At which biaxial strain in the (001) plane does the in-plane stress of MgZnO2 (Cm) come to 1.25 GPa, to within 0.30 GPa? We answer this question with PBEsol calculations in VASP 6.6.1. Calculations are available only at the following settings: -1.5, -0.75, +0.75 and +1.5 %.

A first calculation at -1.5 % gives a value of -2.78 GPa. We know from physics that more stretching needs more tensile stress. With the present value too low, the appropriate next setting is +0.75 %, and the calculation there gives 1.31 GPa. This agrees with the target within the tolerance, and the search concludes. Interpolated between the runs, the setting for exactly 1.25 GPa is about +0.717 %.